Searching crystals that contain calcium for a given maximum zone-centre phonon frequency without LO shift

Which of 15 crystals that contain calcium has a maximum zone-centre phonon frequency without LO shift of 920 cm⁻¹, within 20 cm⁻¹? The maximum zone-centre phonon frequency without LO shift was calculated for one candidate at a time with rigid-ion Morse in LAMMPS. For each candidate, the bulk modulus has already been calculated. These values are collected below.

| candidate | bulk modulus (GPa) |
|---|---|
| SrCaO2 (P-6m2) | 91 |
| CaZrO3 (R-3) | 142 |
| Ba2CaTi3O9 (P4/mmm) | 166 |
| Ca6Ti2ZnCoO12 (R32) | 115 |
| Ca6GeO8 (Fm-3m) | 113 |
| BaCaZr2O6 (P4/mmm) | 182 |
| Ca2ZnO3 (Immm) | 128 |
| SrCaSn2O6 (Imm2) | 158 |
| Ca4ZnO5 (I4/mmm) | 123 |
| BaCaTiO4 (I4mm) | 107 |
| Ba2CaSn3O9 (Cmmm) | 155 |
| CaZrAl2O6 (P4/mmm) | 214 |
| Sr2CaO3 (P-3m1) | 88 |
| SrCaO2 (R-3m) | 95 |
| CaMnSnO4 (Imma) | 116 |

In earlier results for crystals that contain calcium, crystals with a higher bulk modulus have mostly shown a higher maximum zone-centre phonon frequency without LO shift. This observation is used to choose among the candidates.

The search begins with CaZrO3, which gives 760 cm⁻¹.

The next candidate is BaCaZr2O6, selected for its higher bulk modulus of 182 GPa, since the previous value was too low. Its result is 923 cm⁻¹.

This crystal meets the target within the tolerance and is the one sought.